**Screening crystals of space group P3m1 by band gap**

Among 12 crystals of space group P3m1, we look for one with a band gap of 1.20 eV, to within 0.08 eV. Candidates are calculated one after another with PBE0 in VASP. The structures used here are those relaxed with PBE.

The table below gives the known mean atomic mass of each candidate.

```
candidate   mean atomic mass (u)
ZnCdO2                        52
AlBBiAs                       80
AlIn2Sb3                     104
Zn6TeS5                       57
Al2SbAs                       63
Ga2SbAs                       84
Al3Ga2InN6                    35
Al6SbAs2P3                    44
LuScO3                        54
AlIn2N3                       50
B2SbAs                        55
YScN2                         40
```

Among crystals of space group P3m1, a higher mean atomic mass has mostly gone with a smaller band gap in earlier results. The search uses this as a guide.

1. For Al6SbAs2P3, the first candidate, the calculated band gap is 1.77 eV.
2. Too high. Next is a crystal with a higher mean atomic mass, namely ZnCdO2 (52 u), which gives 1.99 eV.
3. The result for ZnCdO2 moved away from the target, against the rule of thumb. The mean atomic mass is therefore not all that counts. The search continues. Since the value exceeds the target, we move to a higher mean atomic mass and take Al2SbAs, whose mean atomic mass is 63 u. The result is 1.60 eV.
4. A straight line through the last two results puts the target at a mean atomic mass of about 74 u. Of the remaining candidates, AlBBiAs comes nearest (80 u). It gives 1.17 eV.

The result is within the tolerance, so this is the crystal that was looked for.